This search targets an in-plane stress of 6.0 GPa (within 0.6 GPa) for La3Ni2B2N3 (I4/mmm) by varying the biaxial strain in the (001) plane. All runs use PBEsol in Quantum ESPRESSO 7.5. Only the settings -2.4, -1.2, +1.2 and +2.4 % could be computed, so the answer has to be chosen from among them.

The initial run at −2.4 % gives a value of −6.2 GPa. At this point my result was too low. It is known that more stretching needs more tensile stress, so the next setting I chose was −1.2 %, and it yielded −3.1 GPa. A linear estimate from the last two points gives about +2.3 %. I therefore run at +2.4 %, the nearest available setting, and get 5.6 GPa. This matches the target of 6.0 GPa within the tolerance, so I stopped the search after three runs.